# Searching over the strain along [11-20] under uniaxial stress for a target mean nearest-neighbour distance in InAg (WC type)

We wish to determine the strain along [11-20] under uniaxial stress that brings the mean nearest-neighbour distance of InAg (WC type) to 2.9506 Å, to within 0.0007 Å. The calculations are made in VASP 6.6.1 with r2SCAN. In the present case, a calculation can be run at 0, +0.75, +1.5 and +2.25 % only.

At 0 %, the calculated value is 2.9655 Å. Since the first run sat at the edge of the available settings and its value was too high, the remaining settings all lie on one side. Of these, +0.75 % is tried next and gives 2.9614 Å.

The last two runs define a straight line, which crosses the target at approximately +2.73 %. At the nearest available setting, +2.25 %, we obtain 2.9506 Å. This lies within the tolerance, and we stop the search at this point.

Each run mentioned in this section appears in the table below, in chronological order.

\begin{tabular}{lr}
\hline
strain (\%) & mean nearest-neighbour distance (Å) \\
\hline
0 & 2.9655 \\
0.75 & 2.9614 \\
2.25 & 2.9506 \\
\hline
\end{tabular}